Finding the pressure that gives BaZr2PbO6 (Amm2) the wanted band gap

The target is a band gap of 3.55 eV for BaZr2PbO6 (Amm2), within 0.01 eV, and the setting to be found is the pressure. All runs use PBE in GPAW. All calculations used structures that had been relaxed beforehand with r2SCAN. Runs are possible at 0, 3, 6, 9 and 12 GPa and at no other setting.

At 9 GPa, the first calculation gives 3.58 eV. The value is too high, and a single run does not indicate the direction. A second run at 3 GPa therefore follows, and it gives 3.49 eV. A linear estimate from the last two runs puts the target at about 7.0 GPa. We run the nearest available setting, 6 GPa, and get 3.53 eV. The search ends without a setting inside the tolerance. Settings 6 GPa and 9 GPa are neighbours, and their results bracket 3.55 eV without either falling within range. Of the two, 6 GPa comes closest with 3.53 eV. Interpolating linearly between them puts the target at about 7.2 GPa.